We look for a crystal with an effective electron mass of 0.07 mₑ, give or take 0.01 mₑ, among 9 crystals of space group Cm. The effective electron mass is computed for one candidate after another, with PBEsol in VASP 6.6.1.

Below is the minimum direct gap of each candidate, as found in earlier calculations.

\begin{tabular}{lr}
\hline
candidate & minimum direct gap (eV) \\
\hline
Cs6ZnSnS6 & 2.0 \\
In2SiSnO7 & 2.1 \\
YGa2BN4 & 1.5 \\
Mg10TeSe8S & 1.8 \\
HfW2SnN4O4 & 1.7 \\
ScIn3N4 & 0.7 \\
AlGa4BN6 & 2.5 \\
Cd5SnSeS5 & 1.7 \\
MgCd5TeSe5 & 0.6 \\
\hline
\end{tabular}

For crystals of space group Cm, earlier calculations suggest that the minimum direct gap and the effective electron mass tend to rise together: a larger minimum direct gap mostly means a larger effective electron mass. That guides which candidate to try.

The search begins with ScIn3N4. Its effective electron mass is 0.12 mₑ. Being too high, this points towards a smaller minimum direct gap. The candidate MgCd5TeSe5, with a minimum direct gap of 0.6 eV, gives 0.07 mₑ. This is the crystal we were looking for, so the search stops here.